At what biaxial strain in the (0001) plane does the strain normal to the plane of Mg2In3Ag3 (P-6m2) come to 2.711 %, within 0.200 %? This is settled by calculations with PET-OMat-S in UPET. Calculations are available only at -2.4, -1.2, +1.2 and +2.4 %.

The first run, at -1.2 %, gives 1.280 %.

Since a crystal that is stretched in a plane usually gets thinner across it and the present value is too low, -2.4 % is the natural next setting. It yields 2.586 %.

The search thus ends after two runs, the target of 2.711 % being met within the tolerance.